We ask which of 11 crystals of space group Fm-3m that contain sulfur has a volume per atom of 13.93 Å³, within 0.50 Å³, and calculate the volume per atom one candidate at a time with PET-OMat-S in UPET 0.3.1. The following table lists the mean atomic mass, known beforehand for every candidate.

```
candidate  mean atomic mass (u)
SrLaNi2S6                    54
Sr2CoWS6                     61
Sr2ZnWS6                     62
CaLaNi2S6                    49
ScTaPb2S6                    83
FeCo8S8                      46
WPb3S6                      100
Co9S8                        46
BaLaNi2S6                    59
Sr2NiWS6                     61
Ba2BiSbS6                    80
```

Among crystals of space group Fm-3m that contain sulfur, a higher mean atomic mass mostly goes with a larger volume per atom, according to earlier results. The search uses this to pick the next candidate.

We begin with Sr2ZnWS6, which gives 22.45 Å³. The result exceeds the target. We therefore pick FeCo8S8, whose mean atomic mass is lower at 46 u, and obtain 13.89 Å³. This crystal is the one the search looks for, so it ends here.